At which share of Ni replaced by Co does the density of AlNi (CsCl type) reach 6.04 g/cm³, to within 0.01 g/cm³? Calculations with PBEsol in GPAW 26.7.0 can answer that. Here the choice is restricted: a run can be set up at 0, 50, 75 and 100 %, but nowhere else.

A first calculation is made at 100 %. It returns 6.29 g/cm³. With the first run at a limit of the range and its value too high, the remaining candidates all lie on one side. Trying 75 % next gives 6.22 g/cm³. The last two points, joined by a straight line, suggest about 11 %. Taking the nearest setting, 0 %, the result is 6.04 g/cm³. With that, the target of 6.04 g/cm³ is met within the tolerance after three runs.